Target: an effective hole mass of 0.878 mₑ for W4Se3S5 (P3m1), within 0.010 mₑ. Setting: biaxial strain in the (0001) plane. Method: vdW-DF-cx in VASP 6.6.1. The structures used here had been relaxed beforehand with a different method, PBE+D3(BJ). The available settings are limited to -1.5, -1, -0.5 and 0 %.

The search opens with a run at -0.5 %. The result is 0.857 mₑ.

This is too low, and the right direction is not yet known. At -1 %, the second run gives 0.910 mₑ. Between -1 % and -0.5 %, two adjacent settings, the result passes 0.878 mₑ, yet neither one lands within tolerance. The nearest is -0.5 %, giving 0.857 mₑ. A linear estimate places the crossing near -0.70 %.